We vary the strain along [0001] under uniaxial stress for Bi3Se4 (R-3m). The goal is a density of 7.739 g/cm³, within 0.009 g/cm³. The calculations use r2SCAN+D3(BJ) in VASP 6.6.1. The calculations can be done only at -2, -1, 0, +1 and +2 %.

The first run is at 0 %. It gives 7.692 g/cm³.

The result so far is too low. We know that stretching a crystal usually lowers its density. So the next run uses -1 %. It gives 7.735 g/cm³.

The result agrees with 7.739 g/cm³ within the tolerance. The search ends after two runs.